At which pressure does the volume per atom of La2Al6AuPt (Cm) come to 19.650 Å³, within 0.070 Å³? Calculations with PBEsol, run in Quantum ESPRESSO, are used to settle this. Runs are possible only at the following settings: 0, 1, 2 and 4 GPa.

The first run, at 2 GPa, gives 19.806 Å³.

It is known that pressure lowers the volume per atom. With the value so far too high, the workflow continues on the side this indicates and calculates 4 GPa, which yields 19.443 Å³. The search ends without a setting that satisfies the tolerance. Its best result comes from 2 GPa, at 19.806 Å³. Since the target of 19.650 Å³ falls between the values for the adjacent settings 2 GPa and 4 GPa, a linear estimate between them puts the matching setting near 2.9 GPa.